**Search of crystals of space group C222 for a given band gap**

Goal: among 10 crystals of space group C222, find one with a band gap of 3.76 eV, within 0.20 eV. Band gap is calculated one candidate at a time with LDA in VASP. Before this step, each structure was relaxed with PBE. Mean atomic mass, already available, per candidate:

```
candidate   mean atomic mass (u)
Al3As2P                    43.63
TiSi2O6                    22.23
ZrSi2O6                    27.04
Nb2MnSi6                   45.47
V2WGe6                     80.17
ZrGe2O6                    36.94
HfSi2O6                    36.74
Ta3Si4Ge2                  88.94
CuAuSn8                   121.02
Sc4GeSnTe8                 99.43
```

Among crystals of space group C222, earlier results link a higher mean atomic mass to a smaller band gap in most cases. The search uses this to pick the next candidate.

The first crystal calculated is TiSi2O6, with a band gap of 4.07 eV. This is too high, so a crystal with a higher mean atomic mass comes next: ZrSi2O6, whose mean atomic mass is 27.04 u. It gives 4.77 eV. ZrSi2O6 moves away from the target despite its mean atomic mass. The rule of thumb is only rough. Result too high. Next candidate Al3As2P, mean atomic mass 43.63 u, higher than before. Result 1.23 eV. The last two points, joined by a straight line, reach the target at mean atomic mass ≈ 31.77 u. Next HfSi2O6 (36.74 u): 4.70 eV. Straight-line estimate for mean atomic mass: 38.61 u. Of the remaining crystals, ZrGe2O6 (36.94 u) comes closest. Result 3.74 eV. Match found after five runs: this is the crystal that was sought.